## A target minimum direct gap among crystals of two elements

The task is to pick from 15 crystals of two elements the one whose minimum direct gap is 7.59 eV, to within 0.30 eV. Each candidate in turn is calculated with HSE06, using VASP. Before these calculations, each structure was relaxed with LDA.

The mean atomic mass is already known for each candidate.

```
candidate,mean atomic mass (u)
SiSn (Pmma),73.40
SiGe9 (I-4m2),68.18
GeSe2 (P3_221),76.86
Ga4Ge (R-3m),70.30
Na2Te (antifluorite),57.86
GeO2 (P4_12_12),34.88
SnO2 (P4_2/mnm),50.24
GaN (wurtzite),41.87
AlP (wurtzite),28.98
PtAs2 (C2/c),114.97
CdO (zinc blende),64.20
SiO2 (P4_32_12),20.03
SrF2 (fluorite),41.87
SiO2 (P6_222),20.03
BN (wurtzite),12.41
```

Earlier results on crystals of two elements show mean atomic mass and minimum direct gap moving in opposite directions in most cases. So a higher mean atomic mass points to a smaller minimum direct gap.

1. AlP is tried first. Its minimum direct gap is 3.32 eV.
2. That is too low. So we take a crystal with a lower mean atomic mass: BN, at 12.41 u. It gives 10.05 eV.
3. We need to come down, so we choose SiO2 (P4_32_12), whose mean atomic mass is higher, at 20.03 u. This gives 7.57 eV.

That matches the target of 7.59 eV. The search ends here.